# Value of the biaxial strain in the (001) plane for a chosen mean nearest-neighbour distance in Zr2HfTiSi4 (Pm)

For Zr2HfTiSi4 (Pm), the biaxial strain in the (001) plane is sought at which the mean nearest-neighbour distance comes to 2.540 Å within 0.002 Å. The runs use PBE in VASP. Calculations are available only at the following settings: -3, -2, -1 and 0 %.

A first run is made at 0 %. It gives 2.568 Å. Because stretching a crystal usually moves its atoms apart and the value so far is too high, -2 % is the setting to try next. It gives 2.539 Å. With this value inside the tolerance, the search is complete after two runs.